Among 13 films with (001) faces, the aim was to find one with a work function of 5.182 eV, within 0.040 eV. Each candidate was calculated separately with PBEsol in GPAW 26.7.0. Earlier calculations had given the mean nearest-neighbour distance for each candidate, as shown in the following table.

| candidate | crystal structure | film | mean nearest-neighbour distance (Å) |
|---|---|---|---|
| ZnAl2(001) | Immm | 16.9 Å | 2.763 |
| PtBi2(001) | Pa-3 | 6.7 Å | 2.684 |
| WMo2(001) | I4/mmm | 9.4 Å | 2.639 |
| CuS2(001) | Pa-3 | 11.4 Å | 2.154 |
| TaAs2(001) | C2/m | 13.5 Å | 2.567 |
| Hf2Ag(001) | I4/mmm | 11.8 Å | 2.949 |
| PbBi(001) | – | 13 Å, Pb at the surface | 3.124 |
| LiCdAgSn2(001) | – | 10 Å, Cd at the surface | 2.765 |
| Ba2IrO4(001) | I4/mmm | 6.6 Å | 2.229 |
| TiTa2Si3Ge3(001) | C2 | 6.7 Å | 2.597 |
| WGe2(001) | I4/mmm | 12.3 Å | 2.676 |
| Fe2Ni3(001) | – | 9 Å, Fe at the surface | 2.449 |
| NiSeS(001) | P2_1/c | 8.6 Å | 2.266 |

Earlier results showed a trend for films with (001) faces: those with a larger mean nearest-neighbour distance mostly had a smaller work function. This guided which candidate was tried.

The first calculation was for PtBi2(001), and the result was 4.245 eV. Because the result was too low, the search turned to a smaller mean nearest-neighbour distance. NiSeS(001), with a mean nearest-neighbour distance of 2.266 Å, gave 4.853 eV. To bring the value up, a candidate with a smaller mean nearest-neighbour distance was needed. The choice was CuS2(001), at 2.154 Å, and its result was 5.184 eV. The result was within the tolerance, so this crystal was the one looked for.